Using PBEsol in VASP, we determine the biaxial strain in the (001) plane at which Ga2TeS2 (I4_1md) attains an electronic permittivity of 6.57, to within 0.01. We compute this quantity only at 0, +1.2, +2.4 and +3.6 %.

Starting at 0 %, we obtain a value of 6.83. The search starts at one end of the range, where the value turns out too high. The remaining settings all lie on one side, and the run with +2.4 % returns 6.64. The straight line through the two most recent points crosses the target at roughly +3.3 %. Running at +3.6 %, as close as the settings allow, gives 6.58. With this value inside the tolerance around the target of 6.57, the search concludes.